The question is which of 11 crystals of space group Imm2 reaches an effective electron mass of 0.303 mₑ, to within 0.030 mₑ. Each candidate is calculated in turn using r2SCAN+rVV10 in VASP.

Earlier calculations provide the band gap of each candidate, as listed below.

| candidate | band gap (eV) |
|---|---|
| Si11Ge3 | 0.628 |
| AlIn2SbAs2 | 0.429 |
| WMo3Se2S6 | 0.815 |
| LaLuAl2O6 | 4.918 |
| Al2GaSb3 | 1.037 |
| Ge3Sn5O8 | 0.381 |
| LaYAl2O6 | 4.631 |
| Ge2N2O | 3.184 |
| Cd3Te2Se | 0.976 |
| B4P3N | 0.490 |
| B4PN3 | 1.720 |

The next candidate was chosen using a trend from earlier results for crystals of space group Imm2: a larger band gap mostly goes with a larger effective electron mass. For the first candidate, Ge3Sn5O8, the result is 0.252 mₑ. Because this is too low, we move to a larger band gap and calculate WMo3Se2S6, whose band gap is 0.815 eV. This gives 0.618 mₑ. A straight line through the last two results suggests a band gap near 0.441 eV. Of those remaining, AlIn2SbAs2 (0.429 eV) is closest, and it gives 0.046 mₑ. A linear estimate from the last two results points to a band gap of about 0.602 eV. The closest remaining candidate is Si11Ge3, with 0.628 eV, which gives 0.281 mₑ. The result matches the target of 0.303 mₑ within the tolerance, so this crystal is the one sought.